For Mg2GaAgSe4 (Pmn2_1), we want a minimum direct gap of 2.39 eV (within 0.02 eV) and ask which biaxial strain in the (010) plane gives it. Calculations with HSE06@PBE in GPAW were used to find out. We did not relax the structures in this step. They had already been relaxed with r2SCAN. The calculations could be done at 0, +1.2, +2.4 and +3.6 % only.

At +2.4 %, the result is 2.29 eV. Since this is too low and we do not yet know which way the value changes, we also ran +3.6 %, which gives 2.17 eV.

Drawing a straight line through the last two results puts the target near +1.4 %, so we ran the closest available setting, +1.2 %, and got 2.40 eV. That is within the tolerance, so the search stops here.